This search goes through 16 crystals that contain tungsten, calculating the density of each in turn with PET-MAD-S 1.6+D3(BJ) in UPET 0.3.1, until one reaches 5.94 g/cm³ within 0.10 g/cm³. Already known for every candidate is its mean atomic mass, given here.

| candidate | structure | mean atomic mass (u) |
|---|---|---|
| WMo3Se3S5 | Cm | 72 |
| LiWBiO6 | Imma | 55 |
| TaVW2O11 | R3m | 52 |
| WTeSe | P3m1 | 130 |
| WTeS | R3m | 114 |
| W2SeS3 | P2/m | 90 |
| WMoTe2S2 | P3m1 | 100 |
| WMoS4 | P-6m2 | 68 |
| WMoSeS3 | Pm | 76 |
| W3MoS8 | P-6m2 | 75 |
| W4TeSe7 | P3m1 | 118 |
| W3MoS6O2 | Cm | 73 |
| WMoS4 | Pmma | 68 |
| W2TeSe3 | P3m1 | 122 |
| W2Se3S | P2/m | 106 |
| TiWO5 | I4mm | 45 |

Guiding the choice is a trend from earlier results for crystals that contain tungsten: those with a higher mean atomic mass mostly have a higher density.

With W2SeS3 as the starting point, the result is 8.05 g/cm³.

That is too high, so a crystal with a lower mean atomic mass is next: TaVW2O11, whose mean atomic mass is 52 u. It gives 5.91 g/cm³.

That matches the target of 5.94 g/cm³, so this is the crystal the search was looking for. Total: two runs.